Finding the pressure that gives ZnPbSeS (P4/mmm) a chosen lattice parameter a

At which pressure does the lattice parameter a of ZnPbSeS (P4/mmm) reach 3.94 Å, within 0.01 Å? Calculations with SevenNet-l3i5 in SevenNet 0.13.0 answer this. Calculations are available only at 0, 2, 4 and 6 GPa.

The first run, at 0 GPa, gives 4.02 Å. 4 GPa comes next and gives 3.94 Å. It was chosen because the value so far is too high and pressure usually shortens the lattice parameters. This is within the tolerance, so the search ends after two runs.